# Which of the crystals that contain indium has the wanted formation energy

The task is to find a crystal with a formation energy of -1.7856 eV/atom, within 0.0700 eV/atom, among 10 crystals that contain indium. Calculations run one by one with PBEsol in VASP 6.6.1.

Earlier calculations give the volume per atom for every candidate. These values are listed here.

```
candidate      structure  volume per atom (Å³)
Al3Ga4InAs8          R3m                 23.43
InSi2PO8           I-4m2                  9.69
InCuF4              C2/m                 13.97
AlGaIn3Sb5            Cm                 32.25
In4Ni3Cu3Ag2        P3m1                 15.07
YAl2InN4           P-42m                 13.29
InAgSeS              R3m                 20.39
LuIn3         Cu3Au type                 23.18
InAlN2                Pm                 10.48
In3BiP2            I-4m2                 29.09
```

Among crystals that contain indium, a larger volume per atom mostly goes with a higher formation energy. This is known from earlier results. The search uses it to pick candidates. Candidate 1 is InAgSeS. The calculated formation energy is -0.3472 eV/atom. Too high. So the next pick has a smaller volume per atom. InSi2PO8, with 9.69 Å³, gives -1.7586 eV/atom. This crystal fits. The search is complete after two runs.